Target: a density of 1.49 g/cm³, within 0.20 g/cm³, among 16 crystals with the zinc-blende structure. Candidates are computed in turn with SevenNet-l3i5 in SevenNet.

Each candidate's mean atomic mass is known beforehand and listed below.

```
candidate  mean atomic mass (u)
TiC                          30
TiGe                         60
GePb                        140
CuTe                         96
NiAs                         67
AlN                          20
NaS                          28
CoSi                         44
CdO                          64
CuF                          41
GeSn                         96
ZnS                          49
WC                           98
MgTe                         76
TlBi                        207
CdSe                         96
```

Among crystals with the zinc-blende structure, those whose mean atomic mass is higher have mostly shown a higher density in earlier results. The search uses this as a guide. First up is TiGe, at 3.87 g/cm³. To come down, the next choice is NaS, whose mean atomic mass of 28 u is lower. It gives 1.39 g/cm³. This crystal fits the target, so the search stops here.